Screening crystals of three elements by elastic constant C33

The task is to find, among 12 crystals of three elements, a crystal whose elastic constant C33 is 407 GPa within 10 GPa. Each candidate is calculated in turn with PET-MAD-S 1.6, using UPET.

The mean nearest-neighbour distance of every candidate is already known from earlier calculations. The table lists these values.

| candidate | mean nearest-neighbour distance (Å) |
|---|---|
| BaRh2Sb2 (I4/mmm) | 2.801 |
| Al2CuAg (P3m1) | 2.643 |
| Ti5W3C4 (R3m) | 2.104 |
| BaInPt (P-6m2) | 2.995 |
| ZrPdPb2 (P4/nmm) | 2.951 |
| K2AgAs (P6_3/mmc) | 3.071 |
| ZnSiO3 (R3c) | 1.816 |
| Cd2AsCl (R3m) | 2.603 |
| GaAgSe2 (I-42d) | 2.481 |
| Li4AsH (I4_1/a) | 1.995 |
| Ge7Te6Se (R3) | 2.750 |
| HfPdGe (P4/nmm) | 2.609 |

Earlier results for crystals of three elements show that those with a larger mean nearest-neighbour distance mostly have a lower elastic constant C33. This guides the choice of the next candidate. First comes HfPdGe, whose elastic constant C33 is 230 GPa. Too low, so we move to a smaller mean nearest-neighbour distance. For Ti5W3C4, with 2.104 Å, the result is 356 GPa. Linear estimate for the mean nearest-neighbour distance: about 1.900 Å. The nearest remaining candidate, ZnSiO3 at 1.816 Å, gives 410 GPa. After three runs, ZnSiO3 gives 410 GPa and meets the target.